Screening crystals of space group Fm-3m for a given density

This section identifies which of 15 crystals of space group Fm-3m reaches a density of 8.4 g/cm³ to within 0.6 g/cm³. Each candidate is calculated in turn with PBE in VASP. For each candidate, the mean atomic mass is available in advance, as listed below.

| candidate | mean atomic mass (u) |
|---|---|
| LiSb7 | 107.4 |
| SrRh3 | 99.1 |
| KS7 | 32.9 |
| Mg7O | 23.3 |
| AgSi3 | 48.0 |
| K3TaH6 | 30.4 |
| Mg2AlCoC6N6 | 18.2 |
| BeTe6Br | 106.8 |
| Rb2TlNiF6 | 54.8 |
| Si | 28.1 |
| Sc7As | 48.7 |
| PbH6 | 30.5 |
| Rb2KWF6 | 50.8 |
| NaAu7 | 175.2 |
| TiOs3 | 154.6 |

Earlier results for crystals of space group Fm-3m link a higher mean atomic mass to a higher density in most cases, and the candidates are chosen accordingly.

1. We start with Si, which gives 2.8 g/cm³.
2. To raise the result, we select SrRh3, with a higher mean atomic mass of 99.1 u. Its value is 9.1 g/cm³.
3. Since the result exceeds the target, the next candidate has a lower mean atomic mass. This is Rb2KWF6 (50.8 u), which gives 4.3 g/cm³.
4. This is below the target, so a crystal with a higher mean atomic mass is next: Rb2TlNiF6, with 54.8 u. It gives 5.1 g/cm³.

The results indicate that the wanted crystal should have a mean atomic mass between 54.8 u and 99.1 u, in line with the rule used to select candidates. None of the candidates not yet computed lies in this range. The closest value obtained was 9.1 g/cm³, for SrRh3, with 8.4 g/cm³ as the target. The search comprised four runs in total.